## Crystals of space group Fm-3m that contain oxygen with a given density

Which of 12 crystals of space group Fm-3m that contain oxygen has a density of 8.362 g/cm³, within 0.100 g/cm³? The density is calculated for one candidate at a time with PBE in VASP. The table lists the known mean atomic mass of every candidate.

```
candidate,mean atomic mass (u)
ZrSnPb2O6,72.03
ScMn2SbO6,37.26
Sr2HfGeO6,52.24
Sr2TaSnO6,57.09
Ba2YbSbO6,66.55
Mg2HfTiO6,37.10
Sr2MnCoO6,38.51
TiAlBi2O6,58.88
Ca2ZrFeO6,32.32
Ca2AgOsO6,47.42
AlFeBi2O6,59.68
Ba2LiOsO6,56.78
```

The choice is guided by earlier results for crystals of space group Fm-3m that contain oxygen, in which the density is mostly higher where the mean atomic mass is higher. For Ba2YbSbO6, the first candidate, the density comes out as 7.334 g/cm³. Too low, so the search turns to a higher mean atomic mass, choosing ZrSnPb2O6 (72.03 u), which gives 8.343 g/cm³. The search ends here, as this crystal fulfils the requirement.